This work finds, by PET-OMat-S calculations with UPET 0.3.1, the biaxial strain in the (001) plane for which the in-plane stress of HfTi3O8 (Cm) equals -2.4 GPa to within 0.5 GPa. Runs are available at -2, -1, +1 and +2 % and at no intermediate values.

The first run, at +1 %, gives 2.4 GPa. The value so far is too high. Since more stretching needs more tensile stress, the next run uses -1 % and gives -2.4 GPa. This value is within the tolerance, and the search stops here after two runs.